The aim is to find, among 11 crystals that contain gallium, one whose band gap equals 1.5 eV within 0.1 eV. Candidates are calculated one at a time with PBE+D3, using GPAW 26.7.0. Structural relaxation had been carried out with PBE before the present calculations.

The mean atomic mass, known beforehand for all candidates, is given in the table below.

```
candidate            mean atomic mass (u)
Al2Ga3Sb3AsP (Cm)                      73
AlGa2InO6 (R3)                         38
GaAl3As4 (P2/m)                        56
Al2Ga4Bi3P3 (P-4m2)                    88
AlGa2SbAs2 (P3m1)                      73
AlGa2As2P (P3m1)                       58
Ga4In4As3P5 (Cm)                       70
GaInAs2 (P-4m2)                        84
AlGa4InN6 (Cm)                         42
Ga8SbAsP6 (Cm)                         59
Al3Ga2As2P3 (Cm)                       46
```

Among crystals that contain gallium, a higher mean atomic mass mostly goes with a smaller band gap, according to earlier results. The search uses this trend. We start with GaInAs2, which gives 0.0 eV. The value is too low. We therefore turn to GaAl3As4, whose mean atomic mass is lower at 56 u, and obtain 0.0 eV. Since the result falls short of the target, the next candidate has a lower mean atomic mass. This is AlGa2InO6 (38 u), which gives 2.4 eV. Linear estimation from the last two results points to a mean atomic mass of about 45 u. We take Al3Ga2As2P3, whose mean atomic mass of 46 u is the closest available, and obtain 1.5 eV. This matches the target of 1.5 eV, so the search ends with this crystal.